# Finding the biaxial strain in the (001) plane that gives SrS (rock salt) its desired density

Calculations with r2SCAN, performed in VASP 6.6.1, are used to locate the biaxial strain in the (001) plane at which SrS (rock salt) has a density of 3.69 g/cm³, within 0.01 g/cm³. Calculations are available only at the following settings: -1.5, -0.75, 0, +0.75 and +1.5 %.

The search begins at 0 %, where the result is 3.59 g/cm³. It is well established that stretching a crystal usually lowers its density. As the current result was too low, the setting -0.75 % was the sensible next choice, and it returned 3.64 g/cm³. Drawing a straight line through the last two points places the target near -1.50 %. The run is made at -1.5 %, the nearest possible setting, and returns 3.69 g/cm³. With this result inside the tolerance, the search is complete after three runs.